### Strain along [0001] under uniaxial stress as a control on the volume per atom of Ti2CN (R-3m)

I now ask what strain along [0001] under uniaxial stress brings the volume per atom of Ti2CN (R-3m) to 9.57 Å³, allowing a tolerance of 0.01 Å³. To find out, I carried out a series of PBEsol calculations in VASP 6.6.1. Calculations are available only at the following settings: -1.6, -0.8, 0, +0.8 and +1.6 %.

At 0 %, the starting point, the result is 9.61 Å³.

The search has so far produced a value that is too high. As stretching a crystal usually gives it more volume, the setting to try next is -0.8 %. Its result is 9.57 Å³. This meets the target of 9.57 Å³ within the tolerance, which concludes the search.